The question here is at which share of Cl replaced by F the mean nearest-neighbour distance of SbI3Cl8 (P-1) reaches 2.357 Å, to within 0.020 Å. We answer it with SevenNet-0+D3(BJ) calculations in SevenNet. The available settings are 0, 12.5, 62.5, 75 and 100 %. Any answer therefore has to be one of these values.

Our first calculation is at 100 %. The result is 2.009 Å.

We started at the edge of the range of settings. That result was too low, which left only the settings on one side as candidates. Of these, 62.5 % came next, with a result of 2.132 Å.

We are closer but not there yet. Continuing in the same direction to 12.5 %, we find 2.361 Å.

That is close enough to the target of 2.357 Å, and no further runs were needed. In total the search took three runs.

An interpolation between the runs suggests that about 13.4 % would give exactly 2.357 Å.